## Minimum direct gap as a selection criterion for crystals of space group I4/mmm

Problem: from 9 crystals of space group I4/mmm, find a crystal with a minimum direct gap of 1.5 eV (tolerance 0.1 eV). The minimum direct gap is computed with vdW-DF-C09 in SIESTA for one candidate at a time. For each candidate, the table lists the mean nearest-neighbour distance obtained in earlier calculations.

```
candidate  mean nearest-neighbour distance (Å)
Ba2SnO4                                 2.2400
Ba2PbO4                                 2.2812
CaGe4S5                                 2.6925
Pb5Te4S                                 3.1228
Sr2SiO4                                 2.0296
Mg5Te4S                                 2.7905
Sr2SnO4                                 2.1543
Sr2PbO4                                 2.2045
Sr2ZnN2                                 2.1138
```

For crystals of space group I4/mmm, earlier results suggest that a larger mean nearest-neighbour distance usually comes with a smaller minimum direct gap, so the choice follows that trend.

1. For Pb5Te4S, chosen first, the result is 0.4 eV.
2. Since the value falls short of the target, we turn to a crystal with a smaller mean nearest-neighbour distance, Mg5Te4S (2.7905 Å). Its result is 0.9 eV.
3. A linear estimate places the target near a mean nearest-neighbour distance of 2.3917 Å. The next candidate is Ba2PbO4 (2.2812 Å), the closest of those remaining, with a result of 1.4 eV.

The search ends here after three runs: this crystal meets the target.